## Finding the biaxial strain in the (0001) plane that gives Zr3CoNi2Si3 (P3m1) a desired density

Calculations with PBE in VASP 6.6.1 are used to determine the biaxial strain in the (0001) plane at which Zr3CoNi2Si3 (P3m1) reaches a density of 5.961 g/cm³, allowing a deviation of 0.006 g/cm³. Calculations are available only at -3, -2, -1 and 0 %, so the answer can be given only in terms of these settings.

The first run, at 0 %, gives 5.873 g/cm³. The present value is too low. Given that stretching a crystal usually lowers its density, the appropriate step is towards -1 %, and the run at that setting returned 5.922 g/cm³. A linear estimate from the two latest runs gives about -1.8 % for the target, and the nearest available setting, -2 %, produces 5.958 g/cm³. No further calculation is required, as this result already lies within the tolerance.

The complete sequence of runs set out above is given in the table below, from the first calculation to the last.

```
strain (%)  density (g/cm³)
0                     5.873
-1                    5.922
-2                    5.958
```